### Target maximum zone-centre phonon frequency without LO shift: candidates among crystals of the CsCl type

We search 10 crystals of the CsCl type for a maximum zone-centre phonon frequency without LO shift of 98.5 cm⁻¹, allowing 5.0 cm⁻¹. The maximum zone-centre phonon frequency without LO shift of each candidate is computed separately with MACE-MPA-0 in MACE.

We start from the mean atomic mass of each candidate, already available and shown below.

<table>
<tr><th>candidate</th><th>mean atomic mass (u)</th></tr>
<tr><td>TiRu</td><td>74</td></tr>
<tr><td>HfRu</td><td>140</td></tr>
<tr><td>NbMo</td><td>94</td></tr>
<tr><td>ScCu</td><td>54</td></tr>
<tr><td>InAg</td><td>111</td></tr>
<tr><td>TmCd</td><td>141</td></tr>
<tr><td>ZrRu</td><td>96</td></tr>
<tr><td>TiZn</td><td>57</td></tr>
<tr><td>IrSi</td><td>110</td></tr>
<tr><td>AgMo</td><td>102</td></tr>
</table>

For crystals of the CsCl type, earlier results link a higher mean atomic mass to a lower maximum zone-centre phonon frequency without LO shift in most cases. Candidates are picked with this in mind. Starting with NbMo, we obtain 226.1 cm⁻¹. Since the value is above the target, we turn to TmCd, with a higher mean atomic mass of 141 u. It returns 101.1 cm⁻¹. This crystal falls within the tolerance and is therefore the match. The search took two runs.